Adjusting strain along [001] under uniaxial stress to reach a chosen density in Ba2NbFeO6 (P4/mmm)

This search looks for the strain along [001] under uniaxial stress at which Ba2NbFeO6 (P4/mmm) reaches a density of 6.416 g/cm³, within 0.006 g/cm³. I ran the calculations with r2SCAN in the unnamed code. In this setup, runs are possible only at 0, +1.2, +2.4 and +3.6 %.

The first run, at +3.6 %, gave 6.286 g/cm³. At this point the result is too low. I know that stretching a crystal usually lowers its density, so the next setting to try is +1.2 %. It gave 6.371 g/cm³. From a straight line through the last two runs I expected the target near -0.1 %. The run at 0 %, the nearest setting, gave 6.412 g/cm³. The result lies within the tolerance of the target, so no further runs are needed.

I summarize the runs in the table that follows, keeping the order in which they were run.

```
strain (%)  density (g/cm³)
3.6                   6.286
1.2                   6.371
0                     6.412
```